Using PET-OMAD-S in UPET, I searched for the biaxial strain in the (11-20) plane that brings the mean nearest-neighbour distance of Zn2CdS3 (P3m1) to 2.3648 Å, within 0.0010 Å. The settings are limited to 0, +0.8, +1.6 and +2.4 %, so any run has to use one of them.

I began with a run at 0 % and got 2.3477 Å. The value so far is too low. Since stretching a crystal usually moves its atoms apart, I moved to +0.8 %, which gave 2.3561 Å. Following a straight line through the last two runs leads to about +1.63 %. The nearest available setting, +1.6 %, gave 2.3648 Å. Since this lies within the tolerance, no further runs were needed. The search took three runs in total.